A crystal with the wanted band gap among crystals that contain scandium

Which of 10 crystals that contain scandium reaches a band gap of 2.1 eV, within 0.2 eV? We compute candidates one by one using LDA in VASP.

The table lists the mean nearest-neighbour distance of every candidate, taken from earlier calculations.

| candidate | structure | mean nearest-neighbour distance (Å) |
|---|---|---|
| YScGaN3 | Cmmm | 2.15 |
| Sc2AlN3 | Immm | 2.11 |
| ScAl2BiO6 | P4/mmm | 1.96 |
| CuScO2 | R-3m | 1.87 |
| ScGaN2 | R-3m | 2.14 |
| YSc2N3 | I4/mmm | 2.20 |
| LaSc2AlO6 | R3 | 2.00 |
| ScTaO4 | P2/c | 1.94 |
| Mg2ScTaO6 | Fm-3m | 2.12 |
| ScCd | CsCl type | 2.98 |

Earlier results for crystals that contain scandium show that those with a larger mean nearest-neighbour distance mostly have a smaller band gap. This guides the choice of candidates.

1. We begin the search at ScTaO4, which yields 4.1 eV.
2. We need a lower value and turn to YSc2N3, with a larger mean nearest-neighbour distance of 2.20 Å. It returns 0.0 eV.
3. A straight line through the last two results puts the target at a mean nearest-neighbour distance of about 2.07 Å. Of the candidates left, Sc2AlN3 comes nearest (2.11 Å) and gives 0.3 eV.
4. Since the value is too low, we try ScAl2BiO6, which has a smaller mean nearest-neighbour distance (1.96 Å). Result: 2.0 eV.

This crystal is the one the search looks for, so it stops here.